Choice of a crystal with a prescribed maximum zone-centre phonon frequency without LO shift from crystals that contain yttrium

To find which of 14 crystals that contain yttrium has a maximum zone-centre phonon frequency without LO shift of 198.8 cm⁻¹ within 20.0 cm⁻¹, I calculated the candidates one by one using UPET at the PET-OMat-S level.

For each candidate, the bulk modulus was already available from earlier calculations. These values are as follows.

```json
[
  {"candidate": "YIn2N3 (P-3m1)", "bulk modulus (GPa)": 160.2},
  {"candidate": "ErYGaCd (F-43m)", "bulk modulus (GPa)": 61.1},
  {"candidate": "YCu (CsCl type)", "bulk modulus (GPa)": 69.7},
  {"candidate": "YB2 (P6/mmm)", "bulk modulus (GPa)": 149.7},
  {"candidate": "YAl8Ru4 (I4/mmm)", "bulk modulus (GPa)": 134.7},
  {"candidate": "Y2Ni2BiSb (R3m)", "bulk modulus (GPa)": 83.0},
  {"candidate": "YScMn2O6 (P-3m1)", "bulk modulus (GPa)": 161.6},
  {"candidate": "YScAl4N6 (Cm)", "bulk modulus (GPa)": 166.6},
  {"candidate": "NaYCo4O8 (F-43m)", "bulk modulus (GPa)": 159.0},
  {"candidate": "YIn4N5 (I4/mmm)", "bulk modulus (GPa)": 156.3},
  {"candidate": "Y6ScAlN8 (C2/m)", "bulk modulus (GPa)": 161.5},
  {"candidate": "YScGa2N4 (Pm)", "bulk modulus (GPa)": 133.8},
  {"candidate": "Y2AlGaP4 (Cm)", "bulk modulus (GPa)": 43.1},
  {"candidate": "YSc3In4N8 (P3m1)", "bulk modulus (GPa)": 120.2}
]
```

In earlier results for crystals that contain yttrium, those with a higher bulk modulus mostly had a higher maximum zone-centre phonon frequency without LO shift. I relied on this when choosing the next candidate.

I began with NaYCo4O8, which gave 731.1 cm⁻¹. With the result too high, a lower bulk modulus was called for, and ErYGaCd (61.1 GPa) came next, giving 139.8 cm⁻¹. I estimated the required bulk modulus at about 70.9 GPa with a straight line through the last two points. YCu, at 69.7 GPa, was the closest match left and gave 141.0 cm⁻¹. To bring the value up, I chose Y2Ni2BiSb, whose bulk modulus is higher at 83.0 GPa. Its result was 190.7 cm⁻¹. The calculation for Y2Ni2BiSb gave 190.7 cm⁻¹, which meets the target of 198.8 cm⁻¹.